The aim is to find the share of O replaced by N at which the lattice parameter a of PtRu3O8 (Cmmm) reaches 6.3262 Å, within 0.0010 Å. Calculations with PBEsol in VASP are used to answer this. Calculations are available only at 0, 3.12, 6.25 and 12.5 %, so the question can be answered only for these settings.

The first run, at 6.25 %, gives 6.3363 Å. Because the value exceeds the target and one run gives no direction, the next calculation is made at 3.12 %, with the result 6.3323 Å.

The direction of the last step was correct, but the target was not reached. Continuing to 0 % gives 6.3255 Å. That value is acceptable, and the search is complete.